### Strain normal to the plane of LiGa2Ir (Heusler) as a function of biaxial strain in the (001) plane

The target is a strain normal to the plane of 3.3 % for LiGa2Ir (Heusler), to within 0.6 %. The setting varied is biaxial strain in the (001) plane, and each run uses SevenNet-0 in SevenNet. Of all possible settings, only -3, -1.5, +1.5 and +3 % are covered by calculations.

The first run, at +1.5 %, gives -3.3 %.

So far the result is too low, and a crystal that is stretched in a plane usually gets thinner across it. The search therefore moves to -1.5 %, which gives 3.1 %. With that, the result lies within the tolerance, and the search stops after two runs.